This section identifies a crystal among 10 crystals that contain aluminium whose volume per atom equals 14.43 Å³ within 0.50 Å³. Each candidate is calculated in turn with PBE in VASP.

The table below lists the mean atomic mass, which we know in advance for all candidates.

| candidate | mean atomic mass (u) |
|---|---|
| Al3O2 (R-3m) | 22.59 |
| Al3In2N5 (R-3m) | 38.06 |
| AlClF2 (P6/mmm) | 25.11 |
| Al2BP3 (P-3m1) | 26.28 |
| AlIn3N4 (Cmmm) | 53.43 |
| Ba3AlN3 (P6_3/m) | 68.71 |
| AlAs2 (P-4m2) | 58.94 |
| Al3InAs4 (P-43m) | 61.93 |
| KLu2Al3 (P6/mmm) | 78.33 |
| ErAlF2 (P4/mmm) | 58.06 |

In earlier results for crystals that contain aluminium, crystals with a higher mean atomic mass mostly show a larger volume per atom. The search relies on this trend.

The search begins with Al3InAs4, which yields 24.88 Å³. To bring the value down, we move to AlClF2, which has a lower mean atomic mass (25.11 u). Its result is 18.47 Å³. This is too high, so we turn to a crystal with a lower mean atomic mass: Al3O2, with a mean atomic mass of 22.59 u, gives 14.34 Å³. This crystal is therefore the one we look for, and the search ends.